At which pressure does the shear modulus of WSi2 (I4/mmm) reach 188.98 GPa, within 1.00 GPa? This is determined by calculations with PET-OMAD-S in UPET. Runs are possible only at the following settings: 0, 2.5, 5 and 10 GPa.

The first run is made at 0 GPa. Result: 168.77 GPa. 2.5 GPa was chosen next, because the first run, made at one end of the range, had given a value that was too low and left settings on only one side. It gave 174.00 GPa. By a straight line through the two latest results, the target lies at about 9.7 GPa. The run at 10 GPa, nearest to it, gives 189.63 GPa. This falls within the tolerance, so no further settings were tried.